### Share of Ta replaced by Nb and the density of TaC (rock salt)

Target: a density of 14.67 g/cm³ (within 0.30 g/cm³) for TaC (rock salt). The share of Ta replaced by Nb is varied and each setting is calculated with PBEsol in VASP 6.6.1. Calculations are available only at 0, 33.3, 66.7 and 100 %.

Starting at 100 %, the run gives 7.92 g/cm³. Because the first run, at the end of the range, gave too low a value, all remaining candidates lie on one side. The next is 33.3 %, with a result of 12.37 g/cm³. Since the last step fell short in the right direction, the search moves on to 0 %. The result is 14.61 g/cm³. The result meets the target of 14.67 g/cm³ within the tolerance. The search is complete.